A crystal with the wanted defect formation energy among nickel interstitials

I search 10 nickel interstitials for a defect formation energy of 0.234 eV, within 0.030 eV. Each candidate gets its own PBEsol calculation in VASP 6.6.1.

The table below lists the maximum shift of a host atom of each candidate from earlier calculations.

```
candidate   crystal structure                             defect  max. shift of a host atom (Å)
CoNi2Si6                 Immm  Ni interstitial, cell of 37 atoms                          0.097
TiNiSn           half-Heusler  Ni interstitial, cell of 25 atoms                          0.050
NiS                 NiAs type  Ni interstitial, cell of 37 atoms                          1.163
BaAl9FeNi               P-6m2  Ni interstitial, cell of 25 atoms                          0.648
Cs2NiO2                I4/mmm  Ni interstitial, cell of 26 atoms                          0.820
Ni2AsP                  P-6m2  Ni interstitial, cell of 37 atoms                          0.351
CoNi3Si8                 Pmmm  Ni interstitial, cell of 25 atoms                          0.102
Zr2NiPtSn2                R3m  Ni interstitial, cell of 25 atoms                          0.083
NiMoP2               P6_3/mmc  Ni interstitial, cell of 33 atoms                          0.224
NiTe2               CdI2 type  Ni interstitial, cell of 28 atoms                          0.048
```

The choice follows a trend from earlier results for nickel interstitials: a larger maximum shift of a host atom mostly comes with a higher defect formation energy.

The first candidate is the Ni interstitial in CoNi3Si8, with a defect formation energy of 0.585 eV.

Too high, so I move to a smaller maximum shift of a host atom. The Ni interstitial in NiTe2 has 0.048 Å and comes out at −0.063 eV.

The value is too low. Next is the Ni interstitial in CoNi2Si6, with a larger maximum shift of a host atom of 0.097 Å, and it gives 0.597 eV.

That is too high, so I take a crystal with a smaller maximum shift of a host atom next: the Ni interstitial in TiNiSn, whose maximum shift of a host atom is 0.050 Å. It gives 0.238 eV.

That is within the tolerance, so this is the crystal the search was for.